We want the strain along [0001] under uniaxial stress at which the mean nearest-neighbour distance of In2CO (R-3m) comes to 2.3867 Å, give or take 0.0004 Å, and we are finding it with PBE in SIESTA 5.4.2. Runs are only possible at -2.4, -1.6, -0.8 and 0 %.

First up is the run at −0.8 %, which gives 2.3917 Å. So far the result is too high. Since stretching a crystal usually moves its atoms apart, we moved to −1.6 % next, and that gave 2.3890 Å. From the last two points, a straight line hits the target at roughly −2.28 %. The closest setting on offer is −2.4 %, with a result of 2.3865 Å. That result falls inside the tolerance, which completes the search.